The task is to find, among 9 crystals that contain tin, a crystal with a Young's modulus of 58.03 GPa, to within 6.00 GPa, calculating one candidate at a time with SevenNet-0 in SevenNet 0.13.0.

To start with, this is the formation energy of each candidate from earlier calculations:

| candidate | structure | formation energy (eV/atom) |
|---|---|---|
| HfSnS4 | R-3m | -0.78 |
| AuPtSn8 | C222 | -0.21 |
| Sn6O | P-31m | -0.20 |
| Si3SnC4 | R3m | 0.89 |
| Sr2IrSnO6 | P4/mmm | -1.87 |
| In2Sn2IBrO6 | Fmmm | -0.91 |
| BaSn2PbO6 | Pmm2 | -1.82 |
| ZnSnO3 | R3c | -1.56 |
| CdSi2SnO7 | C2 | -2.21 |

We lean on earlier results for crystals that contain tin here, which show that those with a higher formation energy mostly have a lower Young's modulus.

Our first pick is In2Sn2IBrO6. It comes out at 98.40 GPa. The value lies above the target. A crystal with a higher formation energy should help, so AuPtSn8 (-0.21 eV/atom) is next, giving 24.51 GPa. Drawing a straight line through the last two points, the target should sit near a formation energy of -0.53 eV/atom. The closest remaining candidate is HfSnS4, at -0.78 eV/atom, which gives 53.98 GPa. That matches the target of 58.03 GPa, so this is the crystal the search was after.